Finding a crystal with a chosen Debye temperature among crystals of two elements

We search 12 crystals of two elements for a Debye temperature of 437 K, allowing 30 K either way. One candidate at a time, the Debye temperature is calculated with PW91 in VASP 6.6.1. We already know the mean atomic mass of all candidates, as the following table shows.

```
candidate,structure,mean atomic mass (u)
AlCo,CsCl type,43.0
ScTe,NiAs type,86.3
SiGe,zinc blende,50.4
HfRu,CsCl type,139.8
AlN,wurtzite,20.5
SiC,NiAs type,20.0
AlN,zinc blende,20.5
InAs,zinc blende,94.9
GaRu,CsCl type,85.4
AlN,rock salt,20.5
Nb3W,P4/mmm,115.6
GeS,rock salt,52.3
```

Earlier results for crystals of two elements show that those with a higher mean atomic mass mostly have a lower Debye temperature. We use this to guide the choice among the candidates.

We begin with AlN (zinc blende), which gives 926 K. Too high. The next candidate should have a higher mean atomic mass, so we pick ScTe, with 86.3 u, and get 273 K. The value lies below the target, so we turn to GeS, whose mean atomic mass of 52.3 u is lower. It comes out at 405 K. A linear estimate from the last two results suggests a mean atomic mass of roughly 44.1 u. AlCo, with 43.0 u, is the nearest candidate left, and its result is 612 K. From a straight line through the previous two results, the target should sit at a mean atomic mass near 50.9 u. The best match left is SiGe, whose mean atomic mass is 50.4 u, and it gives 446 K. So this crystal is the one we were searching for, and we can stop here.